## Selection of a crystal by effective hole mass from crystals that contain selenium

Which of 9 crystals that contain selenium has an effective hole mass of 0.20 mₑ, within 0.02 mₑ? We calculated the effective hole mass with r2SCAN in VASP 6.6.1, one candidate at a time.

Earlier calculations provide the minimum direct gap for all candidates, as summarised below.

| candidate | minimum direct gap (eV) |
|---|---|
| Mg2Hg2Te3Se (Fmm2) | 0.94 |
| Zn6TeSe3S2 (P3m1) | 0.82 |
| Ge2SnTe2Se (P3m1) | 0.71 |
| MgZn2CdTe2Se2 (Cmm2) | 1.44 |
| Ba4Y2ScInSe10 (Cm) | 1.89 |
| CdSe3C (R-3c) | 0.97 |
| VCu3Se4 (P-43m) | 1.35 |
| Zn6Te2Se3S (P3m1) | 0.92 |
| Pb4Te2SeS (Pmm2) | 0.70 |

The choice of candidates was guided by earlier results for crystals that contain selenium, in which a larger minimum direct gap mostly goes with a larger effective hole mass.

1. We began with Zn6Te2Se3S, for which the effective hole mass is 0.31 mₑ.
2. Since the result is too high, Ge2SnTe2Se, whose minimum direct gap is smaller at 0.71 eV, was calculated next, giving 0.20 mₑ.

This crystal thus satisfies the target of 0.20 mₑ within the tolerance and is the one sought.